# Tuning the minimum optical phonon frequency of Sc (hcp) by pressure

This study addressed the pressure required for a minimum optical phonon frequency of 143.72 cm⁻¹ in Sc (hcp), within 0.40 cm⁻¹. The minimum optical phonon frequency was calculated with PBEsol using VASP 6.6.1. Only the settings 0, 2, 4 and 6 GPa were available for the calculations.

We started at 4 GPa and obtained 141.75 cm⁻¹.

With the value below the target and only one run available, the direction was unknown. A second run at 2 GPa gave 138.87 cm⁻¹.

Drawing a straight line through the last two points gave an estimate of about 5.4 GPa. The nearest available setting was 6 GPa, which gave 143.92 cm⁻¹.

This value fell within the tolerance, so the search was concluded after three runs.